We looked for a crystal among 12 crystals of space group Imma whose maximum zone-centre phonon frequency without LO shift is 225.35 cm⁻¹, within 20.00 cm⁻¹, calculating one candidate at a time using r2SCAN in the unnamed plane-wave code.

The table lists the volume per atom of the candidates, as obtained in earlier calculations.

```
candidate  volume per atom (Å³)
PtSnS4                   22.263
MgGaInO4                 11.573
Mg2SnO4                  11.538
GaInCdO4                 12.602
HfSnSe4                  26.850
HfSnTe4                  33.412
PtSnSe4                  25.567
SiO2                     18.537
HfSnS4                   23.583
YAlO3                    10.117
Ca3SiSe                  30.928
Ca2SnO4                  14.629
```

For crystals of space group Imma, previous calculations suggest a simple rule: where the volume per atom is larger, the maximum zone-centre phonon frequency without LO shift is mostly lower. The next candidate is picked accordingly.

1. First in line is GaInCdO4. Its maximum zone-centre phonon frequency without LO shift is 649.82 cm⁻¹.
2. Above the target, so the search turns to a larger volume per atom. For PtSnS4, with a volume per atom of 22.263 Å³, the result is 344.76 cm⁻¹.
3. A linear estimate from the last two results points to a volume per atom near 26.045 Å³. The closest remaining candidate is PtSnSe4, at 25.567 Å³, which yields 230.32 cm⁻¹.

So this is the crystal we were after, and no further candidates need checking.